Our target is a work function of 4.660 eV, within 0.040 eV, among 9 films that contain silicon. The work function is calculated one crystal at a time with PBE in Quantum ESPRESSO.

We start from known values. Earlier calculations give the following mean nearest-neighbour distances:

```
candidate       crystal structure    film  mean nearest-neighbour distance (Å)
SiGePb4(101)               P4/mmm  12.4 Å                                 3.04
HfSi(010)                    Pnma   7.6 Å                                 2.55
TaNiSi2(100)               Pmn2_1   6.1 Å                                 2.39
NiPdSi(110)          half-Heusler   5.9 Å                                 2.35
WSi2(001)                  I4/mmm  15.7 Å                                 2.58
CoNiSi4(101)               P4/mmm   6.2 Å                                 2.29
HfCo2WSi2(010)             Pmc2_1   7.1 Å                                 2.40
VCo2Si(110)               Heusler   4.0 Å                                 2.32
ZrTiSi4(010)               P2_1/m   7.3 Å                                 2.49
```

We can use a trend from earlier results. For films that contain silicon, the work function is mostly smaller where the mean nearest-neighbour distance is larger.

1. We begin with CoNiSi4(101), which gives 4.994 eV.
2. The value is too high. Going to a larger mean nearest-neighbour distance, the next candidate is ZrTiSi4(010) at 2.49 Å, giving 4.347 eV.
3. Going by a straight line through the last two points, a mean nearest-neighbour distance of about 2.39 Å should hit the target. The nearest candidate left is TaNiSi2(100) (2.39 Å), giving 4.454 eV.
4. Too low, so we move to a smaller mean nearest-neighbour distance and try VCo2Si(110) (2.32 Å), which gives 4.659 eV.

So this is the crystal we wanted, and the search ends here.